At which strain along [010] under uniaxial stress does the volume per atom of Hf4Ti3N7 (C2/m) come to 10.594 Å³, within 0.010 Å³? This was determined from PBEsol calculations in VASP 6.6.1. Runs can only be performed at the following settings: -2, -1, 0, +1 and +2 %.

A first calculation was made at 0 %, giving 10.576 Å³. The value so far is too low. Since stretching a crystal usually gives it more volume, the next run uses +1 %, which gives 10.624 Å³. Neither 0 % nor +1 % gives a result within tolerance, although the target of 10.594 Å³ lies between them and no setting exists in between. The nearer of the two is 0 %, at 10.576 Å³. Interpolating linearly, the target would be reached at about +0.4 %.